Calculations with PBEsol in VASP 6.6.1 serve to find the strain along [0001] under uniaxial stress that brings the volume per atom of GaInO3 (R-3) to 11.15 Å³, to within 0.01 Å³. Calculations are available only at -0.8, 0, +0.8 and +1.6 %, so the answer must be chosen from these settings.

Starting at 0 % gives 11.20 Å³. The value so far is too high. Since stretching a crystal usually gives it more volume, the next run uses −0.8 %, which gives 11.15 Å³. This meets the target of 11.15 Å³ within the tolerance, and no further runs are needed.